This brief searches 12 crystals of space group P-3m1 for one whose volume per atom is 11.4 Å³, to within 0.7 Å³. Each candidate is calculated in turn with PBEsol, using VASP. For every candidate, the mean atomic mass is known in advance and given below.

```
candidate,mean atomic mass (u)
YbZn2Sb2,109.47
CsFeMo2O8,42.39
Zn2BeCu3,55.07
SiGe2,57.78
LiCrTe2,78.53
HfMo2N3,68.74
InCu2Au,109.72
BaHfN2O8,39.32
Mg2TiO4,22.92
SrLa2Sn3O9,57.70
Bi2AsTe3,145.95
La3Cd2Hg,140.36
```

Within crystals of space group P-3m1, those with a higher mean atomic mass have mostly shown a larger volume per atom in earlier results, and this guides the search. The search begins with SiGe2. Its volume per atom is 21.8 Å³. This is too high, so a crystal with a lower mean atomic mass is tried next: Mg2TiO4, whose mean atomic mass is 22.92 u. It gives 11.3 Å³. That matches the target of 11.4 Å³, so this is the crystal that was sought.